Using PBE in Quantum ESPRESSO 7.5, we calculate the volume per atom of 10 crystals that contain manganese one at a time until we find one at 9.85 Å³, within 0.10 Å³.

Below is the mean atomic mass of each candidate, which is available before any of the new calculations.

\begin{tabular}{lrr}
\hline
candidate & structure & mean atomic mass (u) \\
\hline
MnCoPtRu & P4mm & 103 \\
Li4MnCuO4 & P2/m & 21 \\
MnAgO2 & P6\_3/mmc & 49 \\
MnPtSb & half-Heusler & 124 \\
CaMn4O8 & R-3m & 30 \\
MnCo & C2/m & 57 \\
SrMnO3 & cubic perovskite & 38 \\
MnNi4Ag3 & I4/mmm & 77 \\
BaCaMn2O6 & P4/mmm & 38 \\
V2MnCoP2 & R3m & 46 \\
\hline
\end{tabular}

Among crystals that contain manganese, a higher mean atomic mass has mostly gone together with a larger volume per atom in earlier results. That trend helps decide which candidate to try next.

1. The first candidate is CaMn4O8, and its volume per atom comes out as 12.13 Å³.
2. The target lies lower, so we went to a crystal with a lower mean atomic mass: Li4MnCuO4, at 21 u, which gives 9.83 Å³.

With this value inside the tolerance, the search is complete and this crystal is the answer.